### Search over strain along [1-100] under uniaxial stress for a set volume per atom in NbS (NiAs type)

For NbS (NiAs type), at which strain along [1-100] under uniaxial stress does the volume per atom come to 15.51 Å³ within 0.02 Å³? This is settled by r2SCAN calculations in the unnamed code. Worth bearing in mind that runs are limited to -3, -1.5, 0, +1.5 and +3 %.

Starting at 0 %, the result is 15.61 Å³. Because stretching a crystal usually gives it more volume, and the current value is too high, -1.5 % is the setting to try next. It gives 15.52 Å³. That is near enough to 15.51 Å³. Search finished after two runs.